# Screening films with (001) faces by electron affinity

The aim is to find, among 10 films with (001) faces, one with an electron affinity of 1.9 eV to within 0.2 eV. Each candidate was calculated in turn with rSCAN in VASP 6.6.1. The crystal structures had been relaxed beforehand with r2SCAN.

Previous calculations provide the band gap for every candidate, listed below.

| candidate | crystal structure | film | band gap (eV) |
|---|---|---|---|
| SrH2(001) | Pnma | 7.2 Å | 3.510 |
| InCl(001) | Cmcm | 6.7 Å | 2.273 |
| GeO2(001) | P4_12_12 | 12.6 Å | 2.709 |
| CsAg2I3(001) | – | 12 Å, Ag at the surface | 1.223 |
| MgHf2O5(001) | Cmcm | 5.2 Å | 3.788 |
| AgReO4(001) | I4_1/a | 11.6 Å | 2.207 |
| LiScO2(001) | P4_12_12 | 6.6 Å | 3.821 |
| MgO(001) | rock salt | 6.3 Å | 4.119 |
| NaH(001) | rock salt | 16.8 Å | 3.687 |
| CsK2I3(001) | – | 12 Å, K at the surface | 4.066 |

Among earlier results for films with (001) faces, those with a larger band gap mostly have a smaller electron affinity, which guides the choice here.

Starting with GeO2(001), we obtain 5.7 eV.

The value is too high, so the next candidate, MgO(001), has a larger band gap (4.119 eV). It yields 1.4 eV.

From the last two runs, a linear estimate points to a band gap of about 3.955 eV. CsK2I3(001), with 4.066 eV, is closest among the rest and yields 1.9 eV.

So this is the one, and the search is complete after three runs.